Here we search among crystals. There are 14 crystals that contain tungsten to choose from. We want a mean nearest-neighbour distance of 1.857 Å (within 0.020 Å). Each calculation uses VASP with optB86b-vdW and covers one candidate.

To guide the choice, we use the mean atomic mass. It is known for all candidates, as listed below.

\begin{tabular}{lrr}
\hline
candidate & structure & mean atomic mass (u) \\
\hline
Ta2WN3 & Amm2 & 97.96 \\
TiCu2W & Pmm2 & 89.70 \\
ReWMo2P4I4 & Pm & 99.45 \\
NbAl6W & P4/mmm & 54.83 \\
WGe2 & I4/mmm & 109.70 \\
W2SiGeO8 & Cmm2 & 49.70 \\
TiAlWC & P-3m1 & 67.67 \\
TiWN2 & P4/mmm & 64.93 \\
Hf3Al2W3C4 & P3m1 & 99.08 \\
AlCoCuW & P4mm & 83.33 \\
AgIrW2 & Pmm2 & 166.94 \\
WS2 & P6\_3/mmc & 82.65 \\
WMoN2 & Pmc2\_1 & 76.95 \\
ReWS4 & P-3m1 & 83.05 \\
\hline
\end{tabular}

In earlier results for crystals that contain tungsten, mean atomic mass and mean nearest-neighbour distance mostly rise together. So we pick candidates by their mean atomic mass. The first candidate is AlCoCuW. Its mean nearest-neighbour distance comes out at 2.472 Å. Above the target, so the next candidate should have a lower mean atomic mass. W2SiGeO8, at 49.70 u, gives 1.861 Å. This crystal is the one we were looking for.